Screening films that contain indium for a specified electron affinity

Which of 10 films that contain indium has an electron affinity of 3.975 eV, within 0.030 eV? We calculate the electron affinity with PBE+D3(BJ) in GPAW, one candidate at a time. All structures enter these calculations after a prior relaxation with PBEsol.

Previous calculations provide the band gap of all candidates, and the following table summarizes them.

\begin{tabular}{lrrr}
\hline
candidate & crystal structure & film & band gap (eV) \\
\hline
GaInN2(11-20) & P3m1 & 5.0 Å & 0.65 \\
AlInP2(11-20) & R3m & 8.0 Å & 1.47 \\
GaInP2(11-20) & R3m & 6.0 Å & 0.54 \\
LiInTe2(11-20) & P3m1 & 6.8 Å & 1.27 \\
GaIn2AsN2(11-20) & P3m1 & 7.2 Å & 0.30 \\
InCuSe2(110) & I-42d & 12.2 Å & 0.48 \\
InP(110) & zinc blende & 12.5 Å & 1.13 \\
AlInAsP(11-20) & R3m & 4.1 Å & 1.95 \\
InAgGe2O6(11-20) & R-3 & 10.4 Å & 1.26 \\
AlGaInSb3(010) & Imm2 & 4.4 Å & 0.86 \\
\hline
\end{tabular}

The choice of the next candidate follows a trend seen in earlier results for films that contain indium: a larger band gap mostly comes with a smaller electron affinity.

A first calculation, for AlInAsP(11-20), returns 3.482 eV. Too low a value calls for a smaller band gap. With 1.27 eV, LiInTe2(11-20) fits, and its calculation yields 4.139 eV. From a linear estimate through the last two points, the target requires a band gap near 1.44 eV. The nearest remaining candidate is AlInP2(11-20), at 1.47 eV, which gives 3.981 eV. The crystal therefore satisfies the condition, and the search stops here.